## The biaxial strain in the (100) plane at which FeSbO4 (I-4m2) attains a given mean nearest-neighbour distance

Calculations with PBE in the unnamed code serve to find the biaxial strain in the (100) plane at which the mean nearest-neighbour distance of FeSbO4 (I-4m2) equals 2.0066 Å within 0.0007 Å. No settings other than 0, +0.8, +1.6 and +2.4 % were accessible to the calculations.

The initial run at 0 % yields 2.0016 Å.

The value so far is too low. Since stretching a crystal usually moves its atoms apart, the next setting is +1.6 %, which gives 2.0088 Å.

Drawn through the last two runs, a straight line meets the target at about +1.11 %. The next run is at +0.8 %, the nearest setting, and gives 2.0051 Å.

Neither +0.8 % nor +1.6 %, adjacent among the available settings, gives a result within the tolerance, although the target of 2.0066 Å lies between them. The better of the two is +0.8 %, with 2.0051 Å. A straight line through both results meets the target at roughly +1.12 %.